### Searching over strain along [100] under uniaxial stress for a target volume per atom in Al3As2P (I-4m2)

Using PBE in the unnamed code, I searched for the strain along [100] under uniaxial stress that brings the volume per atom of Al3As2P (I-4m2) to 22.408 Å³, within 0.010 Å³. Runs can be done at -2.25, -1.5, -0.75 and 0 % and at no other setting.

I began with a run at 0 % and got 22.583 Å³.

The value so far is too high. Since stretching a crystal usually gives it more volume, I moved to -1.5 %, which gave 22.406 Å³.

Since this lies within the tolerance, no further runs were needed. The search took two runs in total.

Interpolating between the runs, I estimate that exactly 22.408 Å³ would be reached at about -1.483 %.